The aim is a volume per atom of 27.43 Å³ for GaSb (zinc blende), within 0.30 Å³, by changing the share of Sb replaced by As. Each setting was calculated with LDA, using GPAW. Since the calculations can only be done at 0, 25, 50, 75 and 100 %, the question really comes down to which of these settings gets closest.

The first run, at 100 %, gives 22.33 Å³. Starting at an extreme setting has a useful consequence here: the value was too low, so every remaining candidate lies on the same side. The next run used 50 % and returned 24.93 Å³. A linear estimate from the last two runs suggests 2 %. I ran the nearest available setting, 0 %, and got 27.62 Å³. That is close enough to 27.43 Å³, so no further runs were needed.